Search among crystals of space group Pm for a specified minimum direct gap

To find which of 11 crystals of space group Pm has a minimum direct gap of 0.633 eV within 0.030 eV, calculations with LDA in CP2K were carried out candidate by candidate.

Values of the formation energy, obtained in earlier calculations, are available for all candidates and are listed below.

```
candidate    formation energy (eV/atom)
Mg2CdSn5Se8                       -0.50
Ga4Te2SeS                         -0.47
GaInAsP                           -0.27
Al4Te2SeS                         -0.59
Bi3SbTe3Se3                       -0.22
GeSnS2                            -0.43
In4Te2SeS                         -0.43
AlGa5As6                          -0.36
Hg2Pb2Te3Se                       -0.22
AlGa5P6                           -0.46
Al2Ga2SbAs3                       -0.34
```

Among crystals of space group Pm, a higher formation energy has been found in earlier results to go mostly with a smaller minimum direct gap, and the choice of candidates was guided accordingly.

The search was begun with GaInAsP, for which 0.218 eV was obtained. As the value fell short of the target, GeSnS2, whose formation energy is lower at -0.43 eV/atom, was calculated next and gave 0.626 eV. The result matches the target of 0.633 eV, and the search among the crystals was ended.